At which pressure does the Grüneisen parameter of NbFeSb (half-Heusler) reach 1.572, within 0.006? We answer this with PBEsol calculations in VASP 6.6.1. Calculations are available only at 0, 3, 6 and 12 GPa.

A first calculation at 0 GPa yields 1.620. The first run, at an extreme setting, gave a value too high, so only settings on one side remain. 6 GPa is next and gives 1.556. Since the results at 0 GPa and 6 GPa enclose the target, we calculate at 3 GPa and obtain 1.586. The neighbouring settings 3 GPa and 6 GPa bracket the target of 1.572, but neither result is within tolerance. The closest is 3 GPa, with 1.586. Linear interpolation between the two reaches the target at about 4.4 GPa.